Screening films with (11-20) faces by ionisation energy

This search asks which of 11 films with (11-20) faces has an ionisation energy of 5.4 eV, within 0.1 eV. We calculate the ionisation energy with revPBE in GPAW, one candidate at a time. The crystal structures come from an earlier relaxation with PBE.

Each candidate already has a band gap from earlier calculations. The table collects these values.

```
candidate          crystal structure                    film  band gap (eV)
Cs2O(11-20)                     R-3m                  10.7 Å           0.62
AlInAsP(11-20)                   R3m                   6.2 Å           0.55
BeTe(11-20)                 wurtzite                  14.0 Å           3.38
YAlO3(11-20)                       –  11 Å, O at the surface           4.09
Zr2Rh2BiSb(11-20)                R3m                   4.5 Å           0.33
MgZn4S5(11-20)                     –   8 Å, S at the surface           2.75
CaClF(11-20)                P6_3/mmc                   7.8 Å           5.40
GaInP2(11-20)                   P3m1                   8.1 Å           1.75
NaYS2(11-20)                    R-3m                   8.0 Å           2.54
TiSiC2(11-20)                   P3m1                   8.0 Å           0.80
ZnS(11-20)                  wurtzite                   7.7 Å           2.74
```

For films with (11-20) faces, earlier results link a larger band gap to a higher ionisation energy in most cases, and the choice of the next candidate follows this trend. We start with CaClF(11-20), whose ionisation energy comes out as 6.9 eV. Too high, so we choose BeTe(11-20), whose band gap is smaller at 3.38 eV. Its result is 5.3 eV. The result falls within the tolerance of the target, so this crystal is the one sought, found after two runs.